# Which thickness of a film with (10-10) faces yields the wanted mean nearest-neighbour distance for Ni (hcp)

Runs with EAM in LAMMPS 22 Jul 2025 search for the thickness of a film with (10-10) faces that brings the mean nearest-neighbour distance of Ni (hcp) to 2.4763 Å, within 0.0001 Å. Runs are possible only at 4.3, 8.6, 12.9 and 17.2 Å.

Run one: 17.2 Å, giving 2.4772 Å.

Already at an end of the range, the first run gave a value that is too high. That leaves settings on one side only. Next is 12.9 Å, which gives 2.4763 Å.

That is within the tolerance of the target, so the search ends.